Among 11 crystals that contain strontium, we search for one with a maximum zone-centre phonon frequency without LO shift of 2157.79 cm⁻¹ within 60.00 cm⁻¹, calculating each candidate separately with PET-OMat-S in UPET.

Already available for each candidate is its mean atomic mass, as listed here.

```
candidate    structure  mean atomic mass (u)
SrPH               R3m                    40
Sr3ReH7       P6_3/mmc                    41
Sr4P3            I-43d                    63
Sr2TaGaO6        Fm-3m                    52
SrCaTaRuO6       F-43m                    51
SrZrTiPbO6       F-43m                    53
SrNi5           P6/mmm                    64
SrCdP            P-6m2                    77
Sr3Nb2S7          C2/m                    56
Sr2CdP2           Ibam                    70
Ba3Sr3Pb2S2      P-4m2                   115
```

To guide the choice, we use a trend from earlier results for crystals that contain strontium: those with a higher mean atomic mass mostly have a lower maximum zone-centre phonon frequency without LO shift.

1. To start, we take Ba3Sr3Pb2S2, which gives 266.16 cm⁻¹.
2. To bring the value up, the next candidate has a lower mean atomic mass: SrZrTiPbO6 (53 u). It returns 805.32 cm⁻¹.
3. As the value falls short of the target, the next candidate should have a lower mean atomic mass. This is Sr3ReH7, at 41 u, which gives 1655.88 cm⁻¹.
4. Too low, then. Next is SrPH, whose mean atomic mass of 40 u is lower, and it yields 2125.84 cm⁻¹.

This is the crystal we were looking for, so the search ends.